For InSbAsP (R3m), the pressure is varied until the mean nearest-neighbour distance reaches 2.6171 Å within 0.0020 Å. All runs use rev-vdW-DF2 in VASP. Calculations can be performed at 0, 1, 2 and 4 GPa only.

The initial run is made at 0 GPa and gives 2.6365 Å. The current value is too high. Since pressure usually brings the atoms closer together, the next run uses 2 GPa, which gives 2.6166 Å. The target of 2.6171 Å is met within the tolerance after two runs. By interpolation, the setting for exactly 2.6171 Å is about 1.95 GPa.